The strain along [100] under uniaxial stress at which the density of TiTaCo6 (P4/mmm) attains 10.91 g/cm³, to within 0.01 g/cm³, is to be determined. For this purpose, calculations are carried out with LDA using VASP 6.6.1. The settings open to calculation are restricted to 0, +1.2, +2.4 and +3.6 %.

The starting point is 0 %, for which 11.04 g/cm³ is found. The value obtained so far is too high. Since stretching a crystal usually lowers its density, the next run is made at +2.4 %, which gives 10.95 g/cm³. If the last two runs are joined by a straight line, the target is reached at about +3.5 %. The nearest setting that can be used is +3.6 %, where the value is 10.91 g/cm³. This is within the tolerance, and the search ends.